The aim is to find, among 8 films with (010) faces, one whose minimum direct gap equals 1.72 eV within 0.10 eV. Candidates are calculated one at a time with PBEsol, using the unnamed plane-wave code.

Earlier calculations provide the mean nearest-neighbour distance of each candidate, listed as follows.

```
candidate	crystal structure	film	mean nearest-neighbour distance (Å)
YScN2(010)	C2/m	8.3 Å	2.18
Mg2Cd3Te3Se2(010)	Cm	4.5 Å	2.60
TaGaO4(010)	P2/c	11.2 Å	1.90
Bi2Sb2Te5S(010)	Cm	4.3 Å	2.71
Pb5Te2Se2S(010)	R3m	6.6 Å	2.80
KClO3(010)	P2_1/m	11.2 Å	1.74
Mg2SnS3(010)	Immm	11.0 Å	2.58
ScAlIn2N4(010)	Cm	6.8 Å	1.95
```

The choice of candidates follows a trend from earlier results for films with (010) faces: a larger mean nearest-neighbour distance mostly comes with a smaller minimum direct gap.

1. The calculation begins with Pb5Te2Se2S(010) and yields 0.66 eV.
2. This is below the target, so a crystal with a smaller mean nearest-neighbour distance is next: Mg2Cd3Te3Se2(010), with 2.60 Å. It gives 2.33 eV.
3. Drawing a straight line through the last two points gives a mean nearest-neighbour distance of about 2.67 Å for the target. Bi2Sb2Te5S(010), with 2.71 Å, is the nearest of those left and gives 1.26 eV.

No untried candidate has a mean nearest-neighbour distance in the interval from 2.60 Å to 2.71 Å, which is where the results and the search rule locate the wanted crystal. The search therefore stops here. The nearest result was that of Bi2Sb2Te5S(010), 1.26 eV.